At which biaxial strain in its plane does the minimum direct gap of Ga3Se2S (single layer) come to 1.76 eV, within 0.05 eV? I tried to answer this with PBE calculations in VASP 6.6.1. I could only run the calculations at -1.5, 0, +1.5 and +3 %, so the answer has to come from those settings.

The first calculation, at 0 %, comes out at 2.05 eV. The value is above the target. With only one point I cannot yet tell the direction, so my second run is at +1.5 %, giving 1.74 eV. This is within the tolerance, so the search is over. Between the runs, an interpolation puts the exact value of 1.76 eV at roughly +1.40 %.